Search for a given effective electron mass in crystals that contain arsenic

Target: an effective electron mass of 0.400 mₑ, within 0.010 mₑ, among 13 crystals that contain arsenic. Candidates are computed in turn with LDA in SIESTA 5.4.2. Earlier calculations give the minimum direct gap of each candidate:

```
candidate    structure  minimum direct gap (eV)
CaMg2BiAs         P3m1                     0.61
Al2CuAsSe2       I-4m2                     0.80
Ga4As3P             Cm                     0.79
IrAs2           P2_1/c                     1.08
Al2In3As3P2        R3m                     0.67
Al3AgAs2Se2      P-4m2                     1.14
Al3GaSb3As          Cm                     0.47
Al2Ga2InAs5         Cm                     0.79
AlB7As8           Imm2                     0.69
HfTiAs2Br2          Pm                     0.94
Y2Mg3As4         P-43m                     1.63
Al3InAs4         P-43m                     1.40
Al2GaSb2As        P3m1                     0.48
```

Since a larger minimum direct gap has mostly meant a larger effective electron mass for crystals that contain arsenic in earlier results, the next candidate is picked by its minimum direct gap.

First candidate: Al2CuAsSe2, with an effective electron mass of 0.165 mₑ.

The result is too low. Next comes Al3AgAs2Se2, whose minimum direct gap is larger (1.14 eV). It gives 0.129 mₑ.

Moving away from the target, Al3AgAs2Se2 shows that minimum direct gap is not the only factor. The search goes on. To go up, the next choice is Y2Mg3As4, whose minimum direct gap of 1.63 eV is larger. It gives 0.401 mₑ.

The result meets the target of 0.400 mₑ, which ends the search with this crystal.